**Finding the right surface energy among films with (110) faces that contain ruthenium**

To find which of 12 films with (110) faces that contain ruthenium reached a surface energy of 2.249 J/m², within 0.050 J/m², candidates were calculated singly with PBE in VASP 6.6.1. Earlier calculations had already given the mean nearest-neighbour distance of each candidate, as listed below.

| candidate | crystal structure | film | mean nearest-neighbour distance (Å) |
|---|---|---|---|
| ScRu(110) | CsCl type | 13.6 Å | 2.7501 |
| Al2Ru(110) | I4/mmm | 17.8 Å | 2.5734 |
| AlRu(110) | CsCl type | 10.6 Å | 2.5889 |
| CoRu2Sn(110) | Heusler | 4.4 Å | 2.5122 |
| Al2CuRu(110) | Cmme | 8.7 Å | 2.5252 |
| AlGaCoRu(110) | P4mm | 8.4 Å | 2.4899 |
| Al2CoPtRu2(110) | P4mm | 8.2 Å | 2.4798 |
| NiPtRu2(110) | P4mm | 5.7 Å | 2.5630 |
| Ni2RuSi6(110) | Immm | 9.5 Å | 2.3487 |
| Ti2RuRe(110) | Heusler | 6.6 Å | 2.6343 |
| CoRuSi2(110) | P4/mmm | 6.2 Å | 2.3973 |
| Fe2NiRu(110) | P4/mmm | 6.3 Å | 2.4728 |

This rule held for films with (110) faces that contain ruthenium in earlier results: those with a larger mean nearest-neighbour distance mostly had a higher surface energy. It shaped the order of the search. The search began with Ti2RuRe(110), which gave 2.741 J/m². The value was too high, pointing to a smaller mean nearest-neighbour distance. The next candidate, Al2CuRu(110) with 2.5252 Å, gave 1.623 J/m². Fitting a straight line to the two latest results gave a mean nearest-neighbour distance of about 2.5863 Å. The nearest remaining candidate, AlRu(110) with 2.5889 Å, yielded 2.260 J/m². This crystal met the target, and the search ended there.